**Locating a crystal with a specified effective electron mass among crystals that contain tin**

Calculations with PBE in CP2K were made, one candidate at a time, to find which of 12 crystals that contain tin reached an effective electron mass of 0.775 mₑ, within 0.020 mₑ.

Earlier calculations had provided the band gap for every candidate. These values are given in the following table.

| candidate | band gap (eV) |
|---|---|
| Ca2ZrSnO6 (P4/mmm) | 2.265 |
| Ba4ZrHfSn2O12 (I4/mmm) | 1.934 |
| Sr3Hf2SnO9 (P4/mmm) | 2.468 |
| Si2GeSn3O12 (P1) | 2.378 |
| SiGeSnN4 (Pm) | 1.644 |
| SrCaSn (Pnma) | 0.299 |
| Si6SnC7 (R3m) | 0.777 |
| HfSn2Pb3O9 (Cmmm) | 1.984 |
| GeSn3F8 (C2) | 3.436 |
| HfSn3O8 (C2/m) | 1.387 |
| Li2MoSnO6 (R3) | 2.103 |
| HfSnO4 (P2_12_12) | 2.568 |

In selecting candidates, I relied on the trend found earlier for crystals that contain tin: those with a larger band gap mostly showed a larger effective electron mass.

The search began with Sr3Hf2SnO9, which gave 0.413 mₑ. To bring the value up, the search moved to a larger band gap: GeSn3F8, with 3.436 eV, gave 0.785 mₑ. It was thus the crystal the search had aimed at, and no further candidates were examined.